With PET-OMAD-S in UPET, the Debye temperature of 14 crystals that contain titanium is calculated in turn to find one within 20.00 K of 499.49 K.

The table lists the known mean atomic mass of every candidate.

| candidate | mean atomic mass (u) |
|---|---|
| Ti3GaN4 (Pm-3m) | 33.7 |
| HfTi2B6 (R-3m) | 37.7 |
| Ti3Ta2Al11 (P4mm) | 50.1 |
| Hf2Ti2VN5 (R-3m) | 57.4 |
| YTi2S4I (P4/mmm) | 55.0 |
| TiAl7Rh3W (P312) | 60.8 |
| HfTiC (R3m) | 79.5 |
| Ti3Ta2NbC6 (P2/m) | 55.9 |
| TiGa (P4/mmm) | 58.8 |
| TiTa5C6 (P-3m1) | 85.4 |
| Ti2CuRu (P4/mmm) | 65.1 |
| TiAlMoC (P-6m2) | 45.7 |
| HfTi3CN3 (R3m) | 47.0 |
| Ti5NbC3 (P31m) | 40.9 |

For crystals that contain titanium, earlier results link a higher mean atomic mass to lower values of Debye temperature in most cases, which guides the choice of candidate.

1. Calculated first, Ti3GaN4 gives 866.32 K.
2. This is more than the target, which points toward a higher mean atomic mass. Ti2CuRu, with 65.1 u, gives 402.81 K.
3. A linear estimate from the last two results points to a mean atomic mass of about 58.6 u. The nearest remaining candidate is TiGa, at 58.8 u, which gives 412.95 K.
4. That is too low, so a crystal with a lower mean atomic mass comes next: Ti3Ta2Al11, with 50.1 u. It gives 492.05 K.

The search therefore ends here with the crystal sought.